The aim was to find, among 9 crystals of four elements, one whose elastic constant C33 is 112.0 GPa to within 2.0 GPa, calculating candidates one after another with SG4 in VASP. The formation energy of every candidate is available from earlier calculations and is collected here.

| candidate | formation energy (eV/atom) |
|---|---|
| In4GeSb2Te (I-42m) | -0.0314 |
| InCu2BSe4 (I-4) | -0.2209 |
| GaHgSbSe (R3m) | -0.1730 |
| GaAgHg2Te4 (I-42m) | -0.1533 |
| Al4GaAs3P2 (I-4m2) | -0.3789 |
| Zn2GaAgTe4 (I-42m) | -0.2701 |
| Ga3CuP2S2 (P-4m2) | -0.4494 |
| Ga3CuP2Se2 (P-4m2) | -0.3926 |
| Ga3CuP2Te2 (P-4m2) | -0.2497 |

Since crystals of four elements with a higher formation energy have mostly shown a lower elastic constant C33 in earlier results, the candidates are chosen with this in mind. We started with Ga3CuP2S2, which gives 121.8 GPa. Too high, so a higher formation energy was needed next. Ga3CuP2Se2, with a formation energy of -0.3926 eV/atom, yields 112.0 GPa. This lies within the tolerance around the target of 112.0 GPa, so this crystal is the one sought, found after two runs.